Using VASP with LDA, I looked for the share of Mn replaced by W at which the density of states near the Fermi level of Mn2CoNi (Pmmm) came to 1.516 states/eV per atom, allowing a deviation of 0.040 states/eV per atom. The set of settings open to calculation was 0, 50, 75 and 100 %, and nothing else.

The first run, at 100 %, gave 0.749 states/eV per atom. The result from the first run, made at an end setting, was too low. Because no setting existed past that end, the search could only continue in one direction, and 75 % gave 0.957 states/eV per atom. A straight line through the last two runs reached the target at about 8 %. The nearest available setting was 0 %, which gave 1.520 states/eV per atom. That was within the tolerance of the target, so the search stopped there.